I looked for the biaxial strain in the (100) plane that gives ZnBeTeSe (Pmm2) a minimum direct gap of 1.58 eV, allowing 0.02 eV either way. The calculations use SCAN in GPAW. The crystal structures were relaxed beforehand with PBE+D3(BJ), not with the method used here. The available runs cover 0, +1.2, +2.4 and +3.6 % and nothing in between.

I start at 0 % and get 1.73 eV. My first run used a setting at one end of the available range, and the value came out too high. That left only the settings on one side. I ran +2.4 % next, and it gave 1.46 eV. By a linear estimate from the last two runs, the target lies near +1.3 %. I run the closest available setting, +1.2 %, and get 1.59 eV. That meets the target: at +1.2 % the value is 1.59 eV, reached after three runs.